**Screening crystals that contain aluminium for a specified elastic constant C11**

Sought: one of 10 crystals that contain aluminium with an elastic constant C11 of 116.51 GPa, within 10.00 GPa. Candidates are calculated one at a time with PET-OMAD-S in UPET 0.3.1.

Earlier calculations provide the formation energy listed below for each candidate.

| candidate | formation energy (eV/atom) |
|---|---|
| AlRh2W (P4/mmm) | −0.598 |
| AlRh2Mo (P4/mmm) | −0.609 |
| ScAlGa4N6 (P3m1) | −0.915 |
| Al2CuPt (P-3m1) | −0.454 |
| InAlSb2 (P3m1) | −0.080 |
| AlRh (CsCl type) | −1.097 |
| CaLiAlAg (F-43m) | −0.163 |
| AlGaRu2 (P4/mmm) | −0.469 |
| Sc5AlN6 (P31m) | −1.826 |
| TiNbAl10 (R-3) | −0.225 |

Within crystals that contain aluminium, earlier results show formation energy and elastic constant C11 mostly moving in opposite directions, a higher formation energy with a lower elastic constant C11. This guides the search.

CaLiAlAg is calculated first and gives 54.63 GPa. The value lies below the target, so Al2CuPt is chosen for its lower formation energy, −0.454 eV/atom. It yields 96.21 GPa. The last two results, joined by a straight line, suggest a formation energy of about −0.596 eV/atom. The nearest candidate still available is AlRh2W at −0.598 eV/atom. It gives 433.94 GPa. Following a linear estimate, the target should lie at a formation energy of about −0.463 eV/atom. No remaining crystal is closer to this than AlGaRu2, at −0.469 eV/atom. Its result is 299.11 GPa. After four runs, no crystal was found. The results so far and the guiding rule place the formation energy of the wanted crystal between −0.469 eV/atom and −0.454 eV/atom. None of the remaining candidates lies in this interval. The nearest value was that of Al2CuPt, 96.21 GPa.